This entry follows a search through 9 crystals that contain magnesium for an elastic constant C13 of 37.7 GPa, within 0.9 GPa. Each candidate is calculated in turn with SevenNet-0, using SevenNet. The table below lists the mean nearest-neighbour distance of each candidate, as found in earlier calculations.

```
candidate	structure	mean nearest-neighbour distance (Å)
Mg2SeS	P-4m2	2.51
Mg6ZnSn	P4/mmm	3.06
Mg4CuS5	I4/mmm	2.54
Mg4GeSnO8	P3m1	1.93
MgHgBi	P4/nmm	3.01
Mg2SeS	R-3m	2.67
Mg2ZnCd2Te5	R3m	2.79
Mg2ZnCdO4	R-3m	2.18
Mg6Cd2CN	P4/mmm	2.38
```

For crystals that contain magnesium, earlier results point to a rule: a larger mean nearest-neighbour distance usually means a lower elastic constant C13. That guides the choice of candidates.

We start with Mg2ZnCdO4, which gives 100.0 GPa. Too high. We move to a larger mean nearest-neighbour distance and try Mg6ZnSn (3.06 Å), which gives 33.7 GPa. A linear estimate from the last two results points to a mean nearest-neighbour distance of about 3.01 Å. The closest remaining candidate is MgHgBi, at 3.01 Å, and it gives 37.8 GPa. That matches the target of 37.7 GPa, so the search ends here.